Sought: the share of Ni replaced by Pt at which Ni8Si7Ge (Pm) has a lattice parameter a of 5.18 Å, within 0.02 Å. Calculated with r2SCAN in the unnamed plane-wave code. The settings open to calculation are 0, 37.5, 62.5, 87.5 and 100 %, and no others.

The search starts at 100 %, with a result of 5.64 Å. The result of the first run, made at an end of the range, is too high. Only settings on one side are left, and 62.5 % comes next, giving 5.44 Å. A straight line through the last two runs reaches the target at about 14 %. The nearest available setting, 0 %, gives 5.17 Å. This meets the target within the tolerance. The search ends after three runs.